## Finding the share of Zr replaced by Hf that gives Zr3Ti5N4 (Amm2) the wanted lattice parameter c

At which share of Zr replaced by Hf does the lattice parameter c of Zr3Ti5N4 (Amm2) reach 7.4479 Å, within 0.0040 Å? To answer this, we ran PBEsol calculations in Quantum ESPRESSO. Runs exist for 0, 33.3, 66.7 and 100 % and for no other settings.

We start at 33.3 %, which gives 7.4222 Å. The target is higher than that, but one point isn't enough to know which way to go. A run at 66.7 % gives 7.3922 Å.

From the last two runs, a linear estimate gives roughly 5 %. The next run is at 0 %, the nearest available, and gives 7.4504 Å. This lands within the tolerance around the target of 7.4479 Å, so no further runs are needed.